Problem: at which biaxial strain in the (11-20) plane does the density of states near the Fermi level of Co5Pd (P-6m2) reach 0.896 states/eV per atom, within 0.004 states/eV per atom? We answer this with PBE calculations in GPAW. Calculations are available only at the following settings: -2.4, -1.2, 0, +1.2 and +2.4 %.

We begin at 0 % and obtain 0.938 states/eV per atom. This is too high. With one point we cannot tell which way to go, so a second run is made at +1.2 %. It gives 0.960 states/eV per atom. Drawing a straight line through the last two points gives an estimate of about -2.3 %. We run the nearest setting, -2.4 %, and get 0.895 states/eV per atom. Here the result meets the target within the tolerance, and the search is complete after three runs.